A target minimum direct gap sought within sheets that contain tin

From a set of 8 sheets that contain tin, a crystal with a minimum direct gap of 2.20 eV (tolerance 0.04 eV) is sought. The calculations are carried out with optB88-vdW in CP2K, for one candidate at a time.

The table below shows the mean nearest-neighbour distance of each candidate, as obtained in earlier calculations.

| candidate | form | mean nearest-neighbour distance (Å) |
|---|---|---|
| CdSnP2S6 | single layer | 2.207 |
| SnS2 | 4 layers | 2.627 |
| CdSnBi2S6 | single layer | 2.594 |
| CdSnAs2S6 | single layer | 2.333 |
| SnO2 | single layer | 2.135 |
| BaSnPCl | single layer | 2.921 |
| CdSnSb2S6 | single layer | 2.489 |
| SnSeS | single layer | 2.683 |

Earlier results for sheets that contain tin show that those with a larger mean nearest-neighbour distance mostly have a smaller minimum direct gap. This trend guides the choice of the next candidate. The first candidate is CdSnSb2S6, whose minimum direct gap comes out as 1.31 eV. Too low. The search turns to SnO2, whose mean nearest-neighbour distance of 2.135 Å is smaller, and finds 2.77 eV. The straight line defined by the last two results meets the target at a mean nearest-neighbour distance of approximately 2.273 Å. The next calculation is therefore for CdSnAs2S6, whose mean nearest-neighbour distance of 2.333 Å is the closest available, and it gives 1.44 eV. A straight line through the last two results puts the target at a mean nearest-neighbour distance of about 2.220 Å. Among the remaining candidates, CdSnP2S6 comes nearest, with 2.207 Å, and it gives 2.19 eV. This is close enough to the target of 2.20 eV, and the search concludes with this crystal after four runs.